I searched for the pressure that gives AlP (zinc blende) a band gap of 2.280 eV, accepting a deviation of 0.007 eV. All runs used HSE06 with PySCF 2.15.1. The crystal structures had been relaxed with PBEsol before these calculations. No settings other than 0, 2, 4, 6 and 8 GPa can be used for the runs.

At 2 GPa, the calculation gives 2.317 eV. Because the result is too high and the trend is not yet known, I ran a second calculation at 6 GPa. The result was 2.242 eV. Drawing a straight line through the two most recent points puts the target near 4.0 GPa, so the next run is at 4 GPa, the closest setting available, and it yields 2.279 eV. That is close enough to the target of 2.280 eV, and the search concludes after three runs.